At which pressure does the volume per atom of AlCoAg2 (P3m1) reach 15.4 Å³, within 0.1 Å³? Calculations with MACE-MPA-0 in MACE are used to find it. No settings other than 0, 5, 10 and 15 GPa can be run.

The first run, at 10 GPa, gives 14.2 Å³. Because pressure lowers the volume per atom, a value that is too low calls for a move toward 5 GPa. That run gives 14.7 Å³. A straight line through the last two runs reaches the target at about -2.0 GPa. The nearest available setting is 0 GPa, which gives 15.4 Å³. That meets the target of 15.4 Å³. Search complete.